Which of 12 crystals that contain selenium has a density of 5.2 g/cm³, within 0.2 g/cm³? The density is calculated with PBE+D3(BJ) in GPAW, one candidate at a time.

The following table gives the known mean atomic mass for each candidate.

<table>
<tr><th>candidate</th><th>structure</th><th>mean atomic mass (u)</th></tr>
<tr><td>W3MoSe5S3</td><td>P3m1</td><td>94.9</td></tr>
<tr><td>Pd3TeSe5</td><td>P3m1</td><td>93.5</td></tr>
<tr><td>NbV3Se4S4</td><td>P3m1</td><td>57.5</td></tr>
<tr><td>TiMoSe4</td><td>P-3m1</td><td>76.6</td></tr>
<tr><td>MoSeS</td><td>P-3m1</td><td>69.0</td></tr>
<tr><td>Al4Se3S</td><td>P3m1</td><td>47.1</td></tr>
<tr><td>PtSeS</td><td>P2_1/m</td><td>102.0</td></tr>
<tr><td>P4TeSeO4</td><td>C2/m</td><td>39.4</td></tr>
<tr><td>Hf2VSnSe8</td><td>P-3m1</td><td>96.5</td></tr>
<tr><td>Mo4Te7Se</td><td>Pm</td><td>113.0</td></tr>
<tr><td>Hf5Se7S3</td><td>Cm</td><td>102.8</td></tr>
<tr><td>GeSn3Se8</td><td>C2/m</td><td>88.4</td></tr>
</table>

The choice is guided by earlier results for crystals that contain selenium, in which a higher mean atomic mass mostly comes with a higher density.

First, Al4Se3S is calculated. The result is 3.3 g/cm³. Since the value is too low, we choose MoSeS, whose mean atomic mass is higher, at 69.0 u. Its result is 6.2 g/cm³. From a straight line through the two latest results, we expect the target near a mean atomic mass of 61.4 u. The nearest remaining candidate is NbV3Se4S4, with 57.5 u, which gives 5.2 g/cm³. The search is therefore complete after three runs, and this crystal is the answer.